### Adjusting biaxial strain in the (001) plane to reach a target band gap in Ge2N2O (Cmc2_1)

Calculations at the PBE level in CP2K are used here to find at which biaxial strain in the (001) plane the band gap of Ge2N2O (Cmc2_1) equals 2.512 eV, within 0.008 eV. For now, the runs are limited to the settings -0.5, 0, +0.5 and +1 %.

At 0 %, the first result is 2.463 eV. Next comes +0.5 %, because the value is too low and one run alone does not tell which way to go. This gives 2.408 eV.

A straight line through the last two runs reaches the target at about -0.45 %. The nearest available setting is -0.5 %, which gives 2.513 eV. Being within the tolerance, this result concludes the search.